**Effect of share of S replaced by Se on the volume per atom of LiGaS2 (I-42d)**

The search determines the share of S replaced by Se at which the volume per atom of LiGaS2 (I-42d) reaches 20.8 Å³ to within 0.2 Å³, using WC calculations in GPAW. Values exist only at 0, 25, 50, 75 and 100 %, with no intermediate settings.

A first calculation at 0 % yields 20.1 Å³. With the first run at the end of the range already too low, the remaining candidates lie on one side. Of these, 50 % comes next and gives 21.6 Å³. A linear estimate places the target at about 23 %. The run at the nearest setting, 25 %, yields 20.8 Å³. The result matches the target of 20.8 Å³ within the tolerance, so the search ends after three runs.